The aim is to find the biaxial strain in the (0001) plane that brings the strain normal to the plane of GaIn3Se3S (P3m1) to -0.273 %, within 0.060 %. We answer this with PBE+D3(BJ) in Quantum ESPRESSO. The available settings are limited to -1, -0.5, +0.5 and +1 %.

The search begins at +1 %, which gives -0.641 %. The current value is too low. Since a crystal that is stretched in a plane usually gets thinner across it, the next run uses +0.5 % and gives -0.315 %. The result meets the target of -0.273 % within the tolerance, so the search stops after two runs.